At which strain along [1-100] under uniaxial stress does the phonon-limited hole mobility at 300 K of WS2 (P6_3/mmc) reach 1047 cm²/(V s), within 10 cm²/(V s)? We answer this with r2SCAN+D3(BJ) calculations in VASP 6.6.1. The mobility also draws on other calculations: HSE06 bands from VASP, and GGA electron–phonon couplings from Quantum ESPRESSO. Only the settings -1, 0, +1 and +2 % are available, so the search is limited to these values.

At 0 %, the first result is 870 cm²/(V s). That is too low. One run does not show which way to go, so a second run follows at -1 %. It gives 836 cm²/(V s). The last step made things worse, so the next setting, +2 %, lies on the other side. It gives 1053 cm²/(V s). That result is close enough to the target of 1047 cm²/(V s), and we stop after three runs.